Finding a crystal with a given maximum zone-centre phonon frequency without LO shift among crystals that contain arsenic

Here the question is which of 10 crystals that contain arsenic reaches a maximum zone-centre phonon frequency without LO shift of 476 cm⁻¹ within 10 cm⁻¹, answered by calculating one candidate at a time with MACE-MPA-0 in MACE 0.3.16.

The mean nearest-neighbour distance of each candidate, known from earlier calculations, is listed in the following table.

```json
[
  {"candidate": "Mg7MnAs4 (P-42m)", "mean nearest-neighbour distance (Å)": 2.643},
  {"candidate": "Ga3BAs3N (Cm)", "mean nearest-neighbour distance (Å)": 2.074},
  {"candidate": "AlGa4InAs6 (Cm)", "mean nearest-neighbour distance (Å)": 2.495},
  {"candidate": "Al2Ga3InAs3N3 (P31m)", "mean nearest-neighbour distance (Å)": 2.111},
  {"candidate": "AlB2Sb2As (P3m1)", "mean nearest-neighbour distance (Å)": 2.243},
  {"candidate": "AlPtIrAs (Pmn2_1)", "mean nearest-neighbour distance (Å)": 2.536},
  {"candidate": "Al4InAs2P3 (Imm2)", "mean nearest-neighbour distance (Å)": 2.423},
  {"candidate": "GaIn5As5N (P3m1)", "mean nearest-neighbour distance (Å)": 2.530},
  {"candidate": "AlSb2AsP2 (I-4m2)", "mean nearest-neighbour distance (Å)": 2.553},
  {"candidate": "BiAsO4 (Cmmm)", "mean nearest-neighbour distance (Å)": 1.947}
]
```

For crystals that contain arsenic, earlier results indicate that the maximum zone-centre phonon frequency without LO shift is mostly lower where the mean nearest-neighbour distance is larger. This relation was used to choose candidates. The search opens with BiAsO4, whose maximum zone-centre phonon frequency without LO shift comes out at 690 cm⁻¹. Too high. A crystal with a larger mean nearest-neighbour distance is chosen, Al4InAs2P3 (2.423 Å), and gives 419 cm⁻¹. From a straight line through the two most recent results, the target corresponds to a mean nearest-neighbour distance of roughly 2.323 Å. The nearest remaining candidate, AlB2Sb2As (2.243 Å), gives 458 cm⁻¹. A straight line through the last two results puts the target at a mean nearest-neighbour distance of about 2.160 Å. Of the remaining candidates, Al2Ga3InAs3N3 comes nearest (2.111 Å) and gives 476 cm⁻¹. Because this result lies within the tolerance, this crystal is the one sought, identified after four runs.